The question here is at which pressure the band gap of CdSe (wurtzite) reaches 0.74 eV, within 0.02 eV. We answer it with PBE calculations in the unnamed code. Runs can be done at -2, -1, 0, 0.3, 0.7, 1.5, 3, 5, 7.5 and 10 GPa, but not at any setting in between or beyond.

We start at 0 GPa and get 0.54 eV. We are below the target, and with only one run we cannot say which way to go. Trying 3 GPa gives 0.67 eV.

A linear estimate from the last two runs points to about 4.62 GPa. We use 5 GPa, the nearest setting we can run, and obtain 0.74 eV. That falls close enough to 0.74 eV, and the search is done.